### Finding the pressure at which Ti4Si3Ge (P2/m) reaches a target mean nearest-neighbour distance

Target: a mean nearest-neighbour distance of 2.5492 Å for Ti4Si3Ge (P2/m), with a tolerance of 0.0020 Å. We vary the pressure and calculate each case with LDA in CP2K. The settings we can actually compute are 0, 5, 10 and 15 GPa, and no others.

We start at 0 GPa and get 2.5735 Å. The current value is too high, and pressure usually brings the atoms closer together. So the next run uses 10 GPa. The result is 2.5483 Å. The result matches 2.5492 Å within the tolerance, which ends the search after two runs.